The question addressed here is which biaxial strain in the (100) plane gives MnFe4B2P (I4/mcm) a maximum atomic spin moment of 1.656 μB, with a tolerance of 0.030 μB. The answer is obtained from PBEsol calculations in Quantum ESPRESSO. Calculations are available only at the following settings: -4.5, -3, -1.5 and 0 %.

At 0 %, the starting point, the calculation returns 1.891 μB. With the first run placed at the limit of the range and its value above the target, the choice of direction is fixed. The workflow proceeds to −3 %, for which the result is 1.732 μB. A linear estimate based on the last two results places the target near −4.4 %. The run is made at the closest available setting, −4.5 %, and yields 1.607 μB. Since −4.5 % and −3 % are neighbours and their results fall on either side of 1.656 μB without meeting the tolerance, no further setting remains to be tried. Of the two, −4.5 % comes closest, with 1.607 μB. Interpolating linearly gives an estimate of about −3.9 %.